We sought the pressure at which the maximum atomic spin moment of VInSnC (P3m1) reached 0.345 μB to within 0.010 μB, using PBE calculations in Quantum ESPRESSO 7.5. Only the settings 0, 0.5, 1, 1.5 and 2 GPa were accessible to the calculations.

At 1.5 GPa, the first result was 0.302 μB. Too low, with no direction known from one run: the next run was at 2 GPa and gave 0.250 μB. From a straight line through the last two points, the target lay at about 1.09 GPa. The run at 1 GPa, the nearest setting, gave 0.351 μB. This was within the tolerance, and the search ended after three runs.